# Finding the pressure that gives SnSbCl (P3m1) a chosen density

We want to know at which pressure the density of SnSbCl (P3m1) comes to 5.9 g/cm³, allowing a deviation of 0.1 g/cm³. Calculations with PBE+D3(BJ) in Quantum ESPRESSO 7.5 give the answer. The set of allowed settings is limited to 0, 2, 4 and 6 GPa.

At 0 GPa, the first run gives a value of 5.1 g/cm³. To correct a value that is too low, we use the fact that pressure raises the density. This leads to 4 GPa, and the run gives 5.6 g/cm³. From the last two runs, a linear estimate gives about 6.4 GPa. The run at 6 GPa, the nearest setting available, yields 5.9 g/cm³. This is within the tolerance, so the search ends after three runs.